Search among crystals that contain indium for a crystal with a prescribed Debye temperature

Among 12 crystals that contain indium, we searched for one with a Debye temperature of 161.3 K, within 20.0 K, calculating one candidate at a time with MACE at the MACE-MPA-0 level. Table entries below give the mean nearest-neighbour distance of each candidate as known from earlier calculations.

```
candidate,structure,mean nearest-neighbour distance (Å)
ScIn5N6,Pmm2,2.1605
Al3GaIn2N6,Cm,1.9477
Ga3In5Ni4,P-43m,2.6066
AlIn4Sb2As3,R3m,2.6859
InSb,zinc blende,2.8628
Zn2Al3InO8,Cm,1.9281
YGa2InO6,P-3m1,2.0120
InTlP2,R3m,2.5918
InBPN,P3m1,1.8257
Sc3In2N5,R-3m,2.2781
AlInAg2Te4,P222_1,2.7468
AlGaInSb2As,C222,2.7742
```

For crystals that contain indium, earlier results indicate that the Debye temperature is mostly lower where the mean nearest-neighbour distance is larger. We use this to guide the choice. We began with YGa2InO6, whose Debye temperature comes out as 493.7 K. With the result above the target, we turned to AlInAg2Te4, whose mean nearest-neighbour distance of 2.7468 Å is larger, and found 158.6 K. The search therefore ends with this crystal, which is the one that was sought.